For YB2 (P6/mmm), the lattice parameter a should reach 3.2715 Å, give or take 0.0030 Å. The setting varied is the pressure, and each run uses PBEsol in VASP. Runs are available only at the following settings: 0, 4, 8 and 12 GPa.

Starting at 8 GPa, the calculation gives 3.2263 Å.

The value so far is too low. Since pressure usually shortens the lattice parameters, the next setting to try is 0 GPa, and it gives 3.2733 Å.

That falls within the tolerance, which completes the search in two runs.

By interpolation between the runs, 3.2715 Å exactly corresponds to about 0.31 GPa.